It is asked at which biaxial strain in the (001) plane the volume per atom of AlGaIn2As4 (Pm) reaches 26.828 Å³, within 0.060 Å³. The question is answered by calculations with SevenNet-0 in SevenNet. The settings open to calculation are restricted to -1, 0, +1 and +2 %.

The starting point is 0 %, for which 26.639 Å³ is found. Because the current result is too low and stretching a crystal usually gives it more volume, the search proceeds to +2 %. The value found there is 27.247 Å³. From a straight line through the two most recent results, the target is expected at about +0.6 %. At +1 %, the closest setting available, 26.938 Å³ is obtained. Between 0 % and +1 %, which are adjacent among the available settings, the result passes through the target of 26.828 Å³. Neither setting, however, gives a value within the tolerance. The nearest value, 26.938 Å³, is found at +1 %, and a straight line between the two results meets the target at about +0.6 %.